### Screening crystals that contain mercury by density

Among 13 crystals that contain mercury, we look for one with a density of 6.991 g/cm³ within 0.090 g/cm³. TM calculations in VASP handle one candidate after the other.

Each candidate comes with a known mean atomic mass, listed below.

```
candidate            mean atomic mass (u)
ZnHgSe2 (P-4m2)                       106
Ag2HgSnSe2S2 (Fmm2)                    95
ZnHg3Te4 (P-43m)                      147
Ag2HgSnSe2S2 (Cm)                      95
Hg3PbTe4 (Pm-3m)                      165
Zn3HgTe4 (P-43m)                      113
MgHgSe2 (P-4m2)                        96
Mg3HgTe4 (P-43m)                       98
HgPbSe2 (P-4m2)                       141
HgSe (wurtzite)                       140
HgZnTe2 (P-4m2)                       130
Cd5HgTe4Se2 (P3m1)                    119
AlCdCuHgSe4 (I-4)                      90
```

For crystals that contain mercury, earlier results link a higher mean atomic mass to a higher density in most cases, and the choice of the next candidate follows this trend. For ZnHg3Te4, the first candidate, the calculation yields 7.432 g/cm³. Since the value is too high, we move to a lower mean atomic mass and calculate HgSe (140 u), which yields 7.920 g/cm³. The rule of thumb fails for HgSe, whose result moves away from the target. Other factors besides the mean atomic mass matter. To bring the value down, the next candidate is Cd5HgTe4Se2, with a lower mean atomic mass of 119 u. It gives 6.107 g/cm³. The last two results, joined by a straight line, point to a mean atomic mass of about 129 u. Of the candidates left, HgZnTe2 lies closest with 130 u. It gives 6.943 g/cm³. This crystal meets the target, and the search ends.